## Finding the share of Ta replaced by Nb that gives TaNO (C2/m) a chosen density

The target is a density of 4.764 g/cm³ for TaNO (C2/m), with a tolerance of 0.200 g/cm³. Runs with MACE-MPA-0+D3(BJ) in MACE 0.3.16 are made at different values of the share of Ta replaced by Nb until it is met. Calculations are available only at 0, 25, 75 and 100 %.

The initial run is made at 75 % and gives 5.788 g/cm³. Since the value is too high and one run gives no trend, a further run follows at 25 %. It gives 7.617 g/cm³. The value went in the wrong direction. The next run, at 100 %, lies on the other side and gives 4.880 g/cm³. This lies within the tolerance of the target, and the search ends.